At which strain along [110] under uniaxial stress does the volume per atom of GaAlP2 (P-4m2) come to 21.822 Å³, to within 0.008 Å³? This is answered here by GFN1-xTB calculations using tblite. No settings other than -2.25, -1.5, -0.75 and 0 % are available for runs.

The first run, at 0 %, gives 21.923 Å³. A value that is too high has been obtained up to this point. Given that stretching a crystal usually gives it more volume, the next run is made at −0.75 %. The result is 21.869 Å³.

A linear estimate from the last two results places the target near −1.40 %. The closest setting available is −1.5 %, which yields 21.817 Å³. With this result inside the tolerance, the search is complete after three runs.

The calculations referred to above are collected in the table that follows, listed in sequence.

| strain (%) | volume per atom (Å³) |
|---|---|
| 0 | 21.923 |
| −0.75 | 21.869 |
| −1.5 | 21.817 |